The question is: what pressure brings the lattice parameter a of VSi5C6 (P-4m2) to 3.062 Å, to within 0.002 Å? The calculations use PBEsol in SIESTA. Only the following settings can be used in a run: 0, 2.5, 5, 7.5 and 10 GPa.

We start at 7.5 GPa. The result is 3.072 Å. The next run uses 10 GPa and gives 3.061 Å. This choice follows from two facts: the value so far is too high, and pressure usually shortens the lattice parameters. This lies within the tolerance around the target, and the search is complete after two runs. If we interpolate between the runs, the setting for exactly 3.062 Å is about 9.77 GPa.